This protocol describes a search through 11 crystals that contain niobium for a Debye temperature of 683 K, within 10 K. The candidates are calculated one by one with MACE at the MACE-MPA-0 level. Previous calculations provide the volume per atom of all candidates, and we summarise them in the table that follows.

```
candidate,volume per atom (Å³)
TiNbN2 (Imma),10.2
TaNbVC3 (I4mm),10.7
MgNbC2 (P4/mmm),11.4
TaNbN2 (Amm2),10.9
Li2NbBiO6 (R-3),11.9
TiTaNbRu3 (P4mm),15.6
Ta2Nb2AsP3 (Cm),16.0
ScNbO4 (P2_1/c),11.3
TiTa2NbSi8 (Pmm2),14.6
Ba4Hf3NbO12 (Im-3m),14.8
Li2TaNbS6 (R3),19.6
```

Among crystals that contain niobium, a larger volume per atom mostly goes with a lower Debye temperature, as earlier results show. We use this to choose which candidate to calculate. We begin with Ta2Nb2AsP3. Result: 468 K. The value falls short of the target. A candidate with a smaller volume per atom is ScNbO4 (11.3 Å³), and its result is 640 K. The result is below the target. We therefore choose a candidate with a smaller volume per atom, namely TaNbVC3 (10.7 Å³), and obtain 678 K. This crystal is therefore the one we were looking for, and the search ends after three runs.